This search uses PBEsol in GPAW to find out at which strain along a shortest lattice vector under uniaxial stress the film height of Sc2GeTe4 (single layer) comes to 10.22 Å, within 0.01 Å. The available settings are limited to 0, +0.8, +1.6 and +2.4 %.

At 0 %, the first result is 10.28 Å. Run one used an extreme setting, and its value was too high. That leaves settings on one side only, and +0.8 % comes next, giving 10.25 Å. A linear estimate from the last two runs points to about +1.60 %. The closest setting we can use is +1.6 %, and it gives 10.22 Å. This result is within tolerance, and the search is done.

The table that follows gathers the runs described above, listed in the order they were made.

```
strain (%)  height (Å)
0                10.28
0.8              10.25
1.6              10.22
```